Which strain along [11-20] under uniaxial stress gives AlGa2N3 (P3m1) a volume per atom of 11.57 Å³, to within 0.01 Å³? We find out by calculating with PW91 in SIESTA 5.4.2. The runs are limited to -1.5, 0, +1.5 and +3 %, and nothing in between.

We begin with 0 %, which gives 11.48 Å³.

Right now we are too low. Here the physics helps: stretching a crystal usually gives it more volume. That points us to +3 %, which gives 11.65 Å³.

A straight line through our last two results says about +1.6 %. We pick +1.5 %, the setting nearest to it, and get 11.57 Å³.

Close enough: the result sits within the tolerance, so the search ends here.